Screening films with (11-20) faces for a target surface energy

The question is which of 11 films with (11-20) faces has a surface energy of 0.21 J/m², within 0.05 J/m². The surface energy is calculated for one candidate at a time with PET-OMAD-S in UPET 0.3.1. For each candidate, the mean nearest-neighbour distance is already known from earlier calculations:

```
candidate           crystal structure   film  mean nearest-neighbour distance (Å)
Sn3TeSe2(11-20)                 P-3m1  6.5 Å                               2.8974
HfSiC2(11-20)                     R3m  6.6 Å                               1.9161
MgPb2(11-20)                    P-6m2  3.5 Å                               3.1051
Nb2CN(11-20)                     R-3m  7.8 Å                               2.1182
CdHgSeS(11-20)                    R3m  4.3 Å                               2.4886
MgSnN2(11-20)                   P-6m2  5.6 Å                               2.1008
Al3Ga2SbAs4(11-20)                R3m  8.2 Å                               2.4640
Al3GaSb2P2(11-20)                 R3m  6.2 Å                               2.4569
CdTe(11-20)                  wurtzite  9.2 Å                               2.7635
Al6Cu3Ir(11-20)                  P3m1  8.3 Å                               2.4543
AlBN2(11-20)                     P3m1  7.2 Å                               1.5920
```

Earlier results for films with (11-20) faces show that those with a larger mean nearest-neighbour distance mostly have a lower surface energy, and this guides the choice.

Starting with MgSnN2(11-20), the calculation gives 1.15 J/m². The value lies above the target, so the search turns to a larger mean nearest-neighbour distance and takes CdTe(11-20), at 2.7635 Å. This gives 0.22 J/m². With this result, the crystal sought has been found.